We look for the biaxial strain in the (010) plane that brings the density of SiGeSn2O8 (P1) to 3.53 g/cm³ within 0.01 g/cm³, using PET-MAD-S 1.6 in UPET 0.3.1. The set of possible settings consists of -1.6, -0.8, 0, +0.8 and +1.6 % and nothing in between.

The first run, at 0 %, gives 3.60 g/cm³.

We know that stretching a crystal usually lowers its density. With the current value too high, this points to +1.6 %, which yields 3.53 g/cm³. With this run the target 3.53 g/cm³ is met within the tolerance. The search is complete after two runs.